The task is to find, among 12 crystals that contain molybdenum, a crystal whose density of states near the Fermi level is 0.614 states/eV per atom within 0.030 states/eV per atom. The calculations use PBEsol+SOC in VASP 6.6.1. They are done one candidate at a time. These calculations use structures that were relaxed with r2SCAN.

Each candidate's mean atomic mass is known in advance, as follows:

\begin{tabular}{lrr}
\hline
candidate & structure & mean atomic mass (u) \\
\hline
TaCo6Mo & P-6m2 & 79 \\
GaMoO4 & Cmmm & 38 \\
MoSe2 & rutile & 85 \\
HfNbMo2N4 & P4/mmm & 65 \\
NbMo & R-3m & 94 \\
TaRh6Mo & P-6m2 & 112 \\
NbCo4Mo & C2/m & 71 \\
Ti3MoN4 & Pmmm & 37 \\
NbAlRhMo & P4mm & 80 \\
NiMoO3 & R-3 & 41 \\
TiMoSiC3 & P3m1 & 35 \\
NbMo & CsCl type & 94 \\
\hline
\end{tabular}

For crystals that contain molybdenum, mean atomic mass and density of states near the Fermi level tend to rise together. A higher mean atomic mass mostly means a higher density of states near the Fermi level. This trend steers the search. The search begins with NbCo4Mo, which gives 1.402 states/eV per atom. Above the target, so we move to a lower mean atomic mass. Ti3MoN4 (37 u) yields 0.516 states/eV per atom. The linear estimate from the last two results is a mean atomic mass of about 41 u. Among the remaining candidates, NiMoO3 is nearest, with 41 u. The result is 0.390 states/eV per atom. The result for NiMoO3 moved away from the target, against the rule of thumb. So the mean atomic mass is not all that counts. The search continues. We are below the target. We pick a crystal with a higher mean atomic mass. That is HfNbMo2N4, with 65 u, and it gives 0.606 states/eV per atom. This is the crystal we were looking for. Its result matches the target, 0.614 states/eV per atom.